### Search of crystals that contain selenium for a given band gap

Search across 11 crystals that contain selenium. Target band gap: 1.1 eV ± 0.2 eV. Each candidate is run with evGW0@r2SCAN in VASP. These calculations start from structures relaxed with r2SCAN+rVV10.

Mean atomic mass, already available, per candidate:

| candidate | structure | mean atomic mass (u) |
|---|---|---|
| WSe2 | P6_3/mmc | 114 |
| Ge4Te3Se | Pm | 94 |
| Ge2Bi2Se5 | P-3m1 | 106 |
| Se2C | Pa-3 | 57 |
| Ge2TeSe | Pmn2_1 | 88 |
| Se2C | Pnma | 57 |
| Pb3Te2Se | P-3m1 | 159 |
| Ge4Te3Se | Pmc2_1 | 94 |
| Se2C | rutile | 57 |
| Ge3Te2Se | P3m1 | 92 |
| Se2C | Pna2_1 | 57 |

For crystals that contain selenium, a higher mean atomic mass has mostly gone with a smaller band gap in earlier results. That trend steers the selection.

Starting with Se2C (Pna2_1), the band gap comes out as 4.4 eV. The result is above target, so WSe2, with a higher mean atomic mass of 114 u, is next. It gives 1.4 eV. Result too high. Next candidate Pb3Te2Se, mean atomic mass 159 u, higher than before. Result 1.1 eV. This crystal is the one the search was looking for.